We seek the strain along a shortest lattice vector under uniaxial stress at which ReWMo2S8 (single layer) has a film height of 3.119 Å. A deviation of 0.004 Å is accepted. The film height is calculated with PBEsol, using GPAW. Calculations are available only at the following settings: -2, -1, 0, +1 and +2 %.

At +2 %, the starting point, the value is 3.106 Å. The value from the first run is too low. That run used the outermost setting, so nothing lies further in that direction. We therefore turn to 0 %, and obtain 3.139 Å. On a linear estimate, the target lies at about +1.2 %. The nearest setting we can use is +1 %. There the value is 3.117 Å. The result is close enough to 3.119 Å. The search is complete after three runs.